Given 8 crystals that contain silicon, we look for one whose minimum direct gap equals 6.57 eV within 0.20 eV, calculating candidates one by one with r2SCAN+D3(BJ)-ATM in the unnamed code. For each candidate, the mean nearest-neighbour distance from earlier calculations is:

| candidate | mean nearest-neighbour distance (Å) |
|---|---|
| SiO2 (rutile) | 1.7582 |
| Si3SnO8 (Cmmm) | 1.8007 |
| ZrSi2GeO8 (Pm) | 1.8307 |
| Zn3CdSiSnO8 (R3m) | 1.8858 |
| SiGeO4 (P-42_1m) | 1.7861 |
| ZrSi3O8 (P2/m) | 1.8098 |
| Sr2HfSiO6 (Fm-3m) | 2.0141 |
| LiSiNO (Pca2_1) | 1.7076 |

Earlier results for crystals that contain silicon show that those with a larger mean nearest-neighbour distance mostly have a smaller minimum direct gap. This guides the choice of the next candidate. For SiGeO4, the first candidate, the calculation gives 4.04 eV. The result is below target, so a smaller mean nearest-neighbour distance is called for. LiSiNO has 1.7076 Å and comes out at 6.39 eV. This crystal is the one sought, and the search ends.